We searched 12 crystals that contain gallium for one with a minimum optical phonon frequency of 81 cm⁻¹, within 3 cm⁻¹. Each candidate was calculated in turn with PBEsol in the unnamed plane-wave code.

Earlier calculations give the volume per atom of every candidate. These values are listed below.

```
candidate     structure  volume per atom (Å³)
Ga6SbAs4P          P3m1                23.152
Ga3BP3N              Cm                15.654
NbGaO4             C2/m                12.445
Ga2InSb3          I-4m2                30.516
GaIn4Sb2P3         Imm2                27.676
Li2GaInS4           I-4                21.041
Ga3RuC4            Immm                11.331
Ga3B2P5             R3m                16.533
LaGa3Pd2         P6/mmm                17.911
Ga5BP6               Cm                18.416
AlGaCO              R3m                11.941
Al5Ga2Sb2As5        R3m                24.401
```

Among crystals that contain gallium, a larger volume per atom mostly goes with a lower minimum optical phonon frequency, according to earlier results. This trend guided the search.

We began with Ga2InSb3, which gives 41 cm⁻¹. To raise the result, we chose Ga6SbAs4P, whose volume per atom is smaller (23.152 Å³). This gives 34 cm⁻¹. For Ga6SbAs4P, the value went the wrong way. The volume per atom alone does not decide the result. To raise the result, we chose Ga3BP3N, whose volume per atom is smaller (15.654 Å³). This gives 79 cm⁻¹. The result lies within the tolerance. This crystal is the one sought for a target of 81 cm⁻¹, found after three runs.